# Biaxial strain in the (0001) plane as a control on the band gap of AlGaO3 (R-3)

The task is to find the biaxial strain in the (0001) plane at which AlGaO3 (R-3) has a band gap of 3.89 eV, to within 0.02 eV. The calculations use PBEsol in ABINIT 10.8.3. All structures had been relaxed beforehand with PBE. The calculations can be set up for the following settings and no others: -1.6, -0.8, 0, +0.8 and +1.6 %.

The search begins at 0 %, with a result of 3.69 eV. Since the value is too low and the direction is unknown, we try -0.8 %. This gives 3.82 eV. The last two runs define a line that meets the target near -1.23 %. Running at -1.6 %, the nearest setting, gives 3.94 eV. The target of 3.89 eV falls between the results for -1.6 % and -0.8 %. These are neighbouring settings, and no setting between them is available. Neither result is close enough. The nearest is -1.6 %, with 3.94 eV, and a straight line between the two results reaches the target at roughly -1.27 %.